Problem: at which share of S replaced by Se does the mean nearest-neighbour distance of LiGaS2 (I-42d) reach 2.45 Å, within 0.01 Å? We answer this with HSE06 calculations in the unnamed code. Calculations are available only at the following settings: 0, 25, 50, 75 and 100 %.

We begin at 0 % and obtain 2.32 Å.

Since the opening run sat at an end of the available settings and fell short of the target, the search can move in one direction only. The next candidate is 50 %, which yields 2.36 Å.

The last step helped but did not go far enough. At 100 % the result is 2.45 Å.

With this result inside the tolerance, the search ends after three runs.